## Picking one of the crystals that contain hafnium by its volume per atom

We have 15 crystals that contain hafnium. We want one with a volume per atom of 14.9 Å³, give or take 0.4 Å³. Each candidate is calculated separately with r2SCAN in VASP 6.6.1. For each candidate, the mean atomic mass is already known. Here it is:

| candidate | structure | mean atomic mass (u) |
|---|---|---|
| HfWCN | P3m1 | 97.09 |
| HfRu2Sn | Heusler | 124.83 |
| HfTiO4 | R-3m | 48.39 |
| HfRu5N6 | P-6m2 | 63.99 |
| HfMoCN | R3m | 75.11 |
| HfTiMo2N4 | Pmm2 | 59.29 |
| HfTa | P-3m1 | 179.72 |
| Ca3ZrHfO7 | I4mm | 41.83 |
| Zr2HfTiN2 | Amm2 | 72.80 |
| HfNiGe | Pnma | 103.27 |
| ZrHfSnSe6 | P3m1 | 95.81 |
| ZrHf3C3O | Pmmm | 84.84 |
| HfNb5N6 | C2/m | 60.59 |
| HfAl2O5 | Cmcm | 39.06 |
| ZrHfTi2O8 | C222 | 41.12 |

For crystals that contain hafnium, a higher mean atomic mass mostly goes with a larger volume per atom. That is what earlier results show. So it guides which candidate we pick.

Take HfTa first. It gives 20.1 Å³. That is too high. So we want a crystal whose mean atomic mass is lower. We take HfRu2Sn, with a mean atomic mass of 124.83 u. It gives 16.4 Å³. Fit a line through the two latest results. It suggests a mean atomic mass of roughly 102.58 u. Among the rest, HfNiGe is closest with 103.27 u. That gives 15.1 Å³. This is close enough to 14.9 Å³. So this crystal is the one we wanted.